Among 8 crystals that contain titanium, a crystal with an elastic constant C13 of 93.0 GPa within 3.0 GPa is sought. The elastic constant C13 is calculated for one candidate at a time, with r2SCAN+rVV10 in the unnamed code.

For each candidate, the formation energy has been obtained in earlier calculations. The values are as follows.

```
candidate,structure,formation energy (eV/atom)
Ca2ZrTiO6,P4/mmm,-3.43
Cs2TiBr3Cl3,R3m,-2.10
Sr2ZrTiO6,P4/mmm,-3.55
TiSnSeS3,P3m1,-1.01
ZrTiSn2O6,R3m,-2.61
TiSiS4,P-4m2,-1.02
ZrTiSnPbO6,R3m,-2.64
Mg2ZrTiO6,P4/mmm,-2.75
```

For crystals that contain titanium, earlier results indicate that the elastic constant C13 is mostly lower where the formation energy is higher. Candidates are chosen accordingly.

The elastic constant C13 of ZrTiSn2O6, taken first, comes out as 71.2 GPa.

A lower formation energy is sought because the last value is too low. The candidate Ca2ZrTiO6 (-3.43 eV/atom) is taken and gives 89.2 GPa.

As the last value lies below the target, Sr2ZrTiO6, with a lower formation energy of -3.55 eV/atom, follows. It yields 91.8 GPa.

This crystal is therefore the one sought, and the search ends after three runs.